**The minimum direct gap of crystals with the wurtzite structure: locating a target value**

Calculations with AM05 in ABINIT are used to search 9 crystals with the wurtzite structure for one with a minimum direct gap of 4.08 eV, within 0.30 eV. Only one candidate is calculated at a time.

The volume per atom of each candidate is known from earlier calculations and is listed in the table below.

| candidate | volume per atom (Å³) |
|---|---|
| BeSe | 16.957 |
| MgTe | 33.846 |
| BN | 5.869 |
| BeS | 14.225 |
| SiSn | 26.996 |
| BeTe | 22.174 |
| BeO | 6.873 |
| CdS | 24.969 |
| ZnTe | 28.243 |

Among crystals with the wurtzite structure, a larger volume per atom has mostly been found to go with a smaller minimum direct gap. The choice of candidates is guided accordingly.

The search is begun with BeTe, for which 2.79 eV is obtained.

A value below the target calls for a crystal with a smaller volume per atom. The choice falls on BeSe (16.957 Å³), which yields 4.00 eV.

This crystal meets the target within the tolerance, and no further candidates are examined after two runs.